This part of the data set records a search for the pressure that brings the density of KYMgN2 (P-4m2) to 3.161 g/cm³, to within 0.010 g/cm³, using calculations with LDA in CP2K 2026.2. Runs can be carried out at 0, 1, 2, 3 and 4 GPa and at no other settings.

The search begins at 0 GPa, where the result is 2.913 g/cm³. The value so far was too low, and since pressure raises the density, the search moved to 2 GPa, which gave 3.048 g/cm³. A linear estimate from the last two runs places the target near 3.7 GPa, so the next run is made at the nearest available setting, 4 GPa. It yields 3.166 g/cm³. This meets the target of 3.161 g/cm³ within the tolerance, and the search stopped after three runs in total.